This memo records a search for the strain along [0001] under uniaxial stress at which Ti2CN (P3m1) reaches a uniaxial stress of 4.520 GPa, give or take 1.000 GPa. All runs use PET-OMat-S in UPET 0.3.1. For this check, calculations are possible at -2.4, -1.2, +1.2 and +2.4 % only, and I cannot add intermediate settings.

My first setting was +2.4 %, which gives 9.665 GPa.

The value so far is too high. Since more stretching needs more tensile stress, I moved to -1.2 %, which gave -4.934 GPa.

From the last two runs, a linear estimate points to about +1.1 %, so I chose +1.2 % as the nearest available setting. It gives 4.753 GPa.

The result is within tolerance of the target, so no further runs are needed. Total: three runs.